Which of the 16 crystals that contain platinum reaches a maximum atomic spin moment of 0.698 μB, within 0.100 μB? To answer this, PW91 calculations in SIESTA are run for one candidate at a time. All calculations start from structures previously relaxed with PBEsol. The table below lists the density of states near the Fermi level for each candidate, taken from earlier calculations.

| candidate | structure | DOS within 0.2 eV of the Fermi level (states/eV per atom) |
|---|---|---|
| Fe2Co3Pt3 | R-3m | 0.97 |
| NiPt | R-3m | 1.44 |
| FeCoNiPt | Pmmm | 0.68 |
| CoPdPt | P3m1 | 1.04 |
| VPtSi | half-Heusler | 0.76 |
| Fe2NiPt | Pmmm | 0.60 |
| AlCoPt | P3m1 | 0.88 |
| FeCoPt | P3m1 | 1.13 |
| CoNi6Pt | P4/mmm | 1.40 |
| Fe3Pt | Cu3Au type | 1.03 |
| Ni3Pt | Cmmm | 1.56 |
| CoNiPt2 | Pmmm | 1.12 |
| Co3Ni3Pt2 | P-4m2 | 1.21 |
| Mn2Ni5Pt | Cmmm | 0.90 |
| MnPt3 | Cu3Au type | 0.76 |
| Fe2CoNi4Pt | Pmmm | 0.59 |

Guiding the choice is a trend seen in earlier results for crystals that contain platinum, where a higher density of states near the Fermi level mostly goes with a smaller maximum atomic spin moment.

Starting with Fe3Pt, the calculation gives 2.687 μB. Too high. Next comes Ni3Pt, whose density of states near the Fermi level is higher, at 1.56 states/eV per atom, and its result is 0.747 μB. Thus the crystal being looked for is found after two runs.